Calculations with LDA in SIESTA 5.4.2 were used to establish the strain along [0001] under uniaxial stress at which GaIn3P4 (R3m) attained a minimum direct gap of 0.53 eV, with a tolerance of 0.01 eV. Structural relaxation had been carried out beforehand with PBEsol, and those structures were used without change. The grid of settings comprised -1.5, 0, +1.5 and +3 % only.

The search began at +3 %, where the value was 0.33 eV.

A value that was too low came from the first run, which used an extreme setting. The remaining settings all lay on one side, so 0 % was taken next, with a result of 0.49 eV.

The value had moved towards the target without reaching it, so the search continued in the same direction at -1.5 %, giving 0.53 eV.

This was within the tolerance, and the search ended.